We search 10 crystals of space group Cm for one with a minimum direct gap of 2.08 eV, within 0.05 eV. Each candidate is calculated separately with PBEsol in VASP. Earlier calculations give the mean nearest-neighbour distance of each candidate. They are listed below.

```
candidate   mean nearest-neighbour distance (Å)
YGaInN3                                    2.05
Al2GaIn5N8                                 2.00
AlInSe3                                    2.51
Mg2CdGeO4                                  2.05
TiSiN2O                                    1.72
GaB3P4                                     2.00
Zn3HgSe4                                   2.47
Pb4TeSe2S                                  3.02
AlGaInAs3                                  2.48
Zn10TeSe8S                                 2.42
```

Earlier results show a trend for crystals of space group Cm. A larger mean nearest-neighbour distance usually comes with a smaller minimum direct gap. We choose candidates with this in mind.

We start with AlGaInAs3, which gives 0.52 eV.

Below target. TiSiN2O has a smaller mean nearest-neighbour distance, 1.72 Å, and gives 2.06 eV.

That matches 2.08 eV. The search ends after two runs.